### Finding the biaxial strain in the (001) plane that gives ZrCu (CsCl type) the wanted strain normal to the plane

My target is a strain normal to the plane of 1.40 % for ZrCu (CsCl type), with a tolerance of 0.30 %. I vary the biaxial strain in the (001) plane and calculate each setting with r2SCAN in VASP 6.6.1. I can only run calculations at the following settings: -1.5, -0.75, +0.75 and +1.5 %.

At +0.75 % I get -1.29 %.

The value so far was too low. Since a crystal that is stretched in a plane usually gets thinner across it, I moved to -1.5 %, on the side this points to, and obtained 2.56 %.

Drawing a straight line through the last two results, I estimate the target at roughly -0.82 %. I ran the closest available setting, -0.75 %, and got 1.33 %.

This result lies within the tolerance, and I ended the search at this point.